Finding the biaxial strain in the (10-10) plane that gives HfMoN2 (P-6m2) a chosen volume per atom

At which biaxial strain in the (10-10) plane does the volume per atom of HfMoN2 (P-6m2) come to 10.95 Å³, within 0.02 Å³? This is answered with PBEsol in VASP. The calculations cover only the settings -0.8, 0, +0.8 and +1.6 %.

At 0 %, the first run gives 10.71 Å³.

The next run uses +0.8 % and gives 10.82 Å³. This choice follows from the last result, which was too low, and from the fact that stretching a crystal usually gives it more volume.

A linear estimate from the last two runs puts the target near +1.75 %. The closest available setting is +1.6 %, which gives 10.94 Å³.

That is within the tolerance, so no further run is needed.